Finding the strain along [110] under uniaxial stress that gives CdSe (zinc blende) a chosen transverse strain

For CdSe (zinc blende), we search for the strain along [110] under uniaxial stress that brings the transverse strain to -0.47 % within 0.10 %. Each run is a PBE0 calculation in the unnamed code. We can run the calculation at -3, -1.5, +1.5 and +3 %, and at no other setting.

The first run, at -1.5 %, gives 0.51 %. The result so far is too high, and a crystal that is stretched in one direction usually shrinks across it. On that basis the search continues with +3 %, which returns -1.06 %. The last two points, joined by a straight line, suggest about +1.3 %. We take the nearest available setting, +1.5 %, which gives -0.52 %. Since this is within the tolerance, we stop here.